This search asks which share of Al replaced by Sc gives GaAl3N4 (Pm) a band gap of 3.4 eV, to within 0.1 eV. Each step is a PBE calculation in VASP. Each candidate setting must come from this list: 0, 33.3, 66.7 and 100 %.

Starting at 33.3 %, we get 2.8 eV. We are below the target but cannot yet tell which way to move, so the next run uses 66.7 % and returns 2.7 eV. Since the step worsened the result, the next run lies on the opposite side, at 0 %. It gives 3.4 eV. That is within the tolerance, so the search stops here.